Candidates from a set of 12 crystals of space group Cm that contain tellurium are calculated in turn, with MACE-MPA-0+D3(BJ) in MACE, until one has a density within 0.09 g/cm³ of 7.63 g/cm³.

The mean atomic mass of each candidate is already known and is listed below.

```
candidate     mean atomic mass (u)
Sb4Te3S3                     96.60
Cd6Te5Se                    115.95
Hf2TeSe3                    120.25
HgCdTe2                     142.05
BiSb3Te3Se2S                114.71
Ag2HgSiTe3S                 107.41
In2TeSe                     109.05
MgZnCd2Te4                  103.11
In3Sb3Te8Se                 120.63
W4Te3Se5                    126.08
Bi5SbTe9                    154.34
Zn3Cd5Te8                   111.19
```

For crystals of space group Cm that contain tellurium, earlier results indicate that the density is mostly higher where the mean atomic mass is higher. This serves as a guide.

The search starts with In3Sb3Te8Se, which gives 6.63 g/cm³. This is too low, so a crystal with a higher mean atomic mass is next: HgCdTe2, with 142.05 u. It gives 6.70 g/cm³. To raise the value, a candidate with a higher mean atomic mass is taken: Bi5SbTe9, at 154.34 u. The result is 7.64 g/cm³. The target was 7.63 g/cm³. This crystal meets it within the tolerance, so the search stops here.